# The refractive index across crystals that contain lithium: a search for one value

Among 11 crystals that contain lithium, we look for one with a refractive index of 1.546, within 0.060. We calculate candidates one by one with PBE in Quantum ESPRESSO 7.5.

Previous calculations supply the minimum direct gap for all candidates, which the table shows.

| candidate | structure | minimum direct gap (eV) |
|---|---|---|
| LiAgF2 | P6_3/mmc | 2.017 |
| LiF | rock salt | 8.909 |
| Li2S | antifluorite | 4.244 |
| LiZnP | half-Heusler | 1.509 |
| LiF | wurtzite | 7.651 |
| Li2CO3 | C2/c | 5.241 |
| LiCl | rock salt | 6.264 |
| LiMgAs | half-Heusler | 1.607 |
| KNaLi2Se2 | P4mm | 2.153 |
| LiCl | CsCl type | 5.193 |
| Na3LiI4 | P-43m | 3.831 |

Earlier results on crystals that contain lithium point to a trend: where the minimum direct gap is larger, the refractive index is mostly lower. This trend guides the choice.

We start with LiCl (CsCl type), whose refractive index comes out at 1.762.

Since the value lies above the target, we move to a larger minimum direct gap and take Li2CO3, at 5.241 eV. It yields 1.544.

The result lies within the tolerance of the target, which makes this the crystal we seek.